Using the biaxial strain in the (0001) plane to bring the density of states near the Fermi level of Ti3Pd3Si2Ge (P-62m) to a wanted value

Using VASP 6.6.1 and PBE, we search for the biaxial strain in the (0001) plane at which Ti3Pd3Si2Ge (P-62m) reaches a density of states near the Fermi level of 0.582 states/eV per atom within 0.005 states/eV per atom. Calculations are available only at the following settings: -3.6, -2.4, -1.2 and 0 %.

Starting at 0 %, the calculation yields 0.543 states/eV per atom. Our first choice was an extreme setting, and it produced a value that is too low. Only one side of the range is left to search. Running -1.2 % gives 0.556 states/eV per atom. Fitting a straight line to the last two results puts the target at roughly -3.6 %. Running at -3.6 %, the nearest setting, gives 0.634 states/eV per atom. Drawing a straight line through the last two points gives an estimate of about -2.0 %. We run the nearest setting, -2.4 %, and get 0.583 states/eV per atom. That value lies close enough to the target of 0.582 states/eV per atom, and the search stops after four runs.